Let's find the shear strain between [001] and [010] at which the mean nearest-neighbour distance of HfTiMo2N2 (Pm) hits 2.0758 Å, within 0.0020 Å. We use VASP 6.6.1 with PBEsol for each run. The list of possible settings is short: 0, +2.25, +4.5 and +6.75 %. Nothing outside that list can be run.

First we try +6.75 %. The result is 2.0635 Å. Since the first run sat at one end of the range and its value was already too low, there is only one direction left to go. So we move to +2.25 %, which gives 2.0886 Å. A straight line through the last two runs reaches the target at about +4.5 %. The nearest setting we can use is +4.5 %, and it gives 2.0759 Å. That is within the tolerance of the target, so the search ends here.

Every run mentioned so far appears in the table below, earliest first.

| strain (%) | mean nearest-neighbour distance (Å) |
|---|---|
| 6.75 | 2.0635 |
| 2.25 | 2.0886 |
| 4.5 | 2.0759 |